A refractive index of 2.331, within 0.050, is the target for a search among 9 crystals of two elements. Each candidate is calculated in turn with PBE in Quantum ESPRESSO. The geometries used here were obtained from an earlier relaxation with PBEsol.

For each candidate, the band gap has been obtained in earlier calculations. The values are as follows.

```json
[
  {"candidate": "CaF2 (fluorite)", "band gap (eV)": 7.450},
  {"candidate": "AgCl (rock salt)", "band gap (eV)": 0.906},
  {"candidate": "AlP (zinc blende)", "band gap (eV)": 1.594},
  {"candidate": "YF3 (ReO3 type)", "band gap (eV)": 7.314},
  {"candidate": "BeTe (zinc blende)", "band gap (eV)": 1.910},
  {"candidate": "GaN (zinc blende)", "band gap (eV)": 1.786},
  {"candidate": "ZrO2 (P4_2/nmc)", "band gap (eV)": 4.061},
  {"candidate": "GaN (rock salt)", "band gap (eV)": 0.606},
  {"candidate": "La2O3 (P-3m1)", "band gap (eV)": 3.889}
]
```

For crystals of two elements, earlier results indicate that the refractive index is mostly lower where the band gap is larger. Candidates are chosen accordingly. The first candidate is AlP, with a calculated refractive index of 2.851. With the result too high, ZrO2 is calculated next, as its band gap of 4.061 eV is larger. The value obtained is 2.349. This is the crystal that was looked for. The search is concluded after two runs.